At which strain along [100] under uniaxial stress does the mean nearest-neighbour distance of As4TeSeS4 (Imm2) come to 2.387 Å, within 0.001 Å? rev-vdW-DF2 calculations in Quantum ESPRESSO were used to find out. Only the settings -3, -1.5, 0, +1.5 and +3 % were available for runs.

The first run, at 0 %, gave 2.381 Å. Because stretching a crystal usually moves its atoms apart, and because the value so far was too low, the search continued with +3 %. This run gave 2.387 Å. The result met the target of 2.387 Å within the tolerance, so no further runs were made.